## Finding the share of As replaced by Sb at which Ga2InAs2P (Imm2) reaches a given volume per atom

Our task is to locate the share of As replaced by Sb that brings the volume per atom of Ga2InAs2P (Imm2) to 26.70 Å³, within 0.20 Å³, by means of LDA calculations in CP2K 2026.2. The search is restricted to the settings at which runs can be performed, namely 0, 25, 50, 75 and 100 %.

We begin at 75 %, which yields 25.69 Å³. The value falls short of the target, but one run does not tell us which way to proceed. We therefore try 25 %, which gives 23.89 Å³. Since the last step went the wrong way, we reverse direction and try 100 %. This gives 26.62 Å³. This value is close enough to 26.70 Å³, and the search is complete after three runs.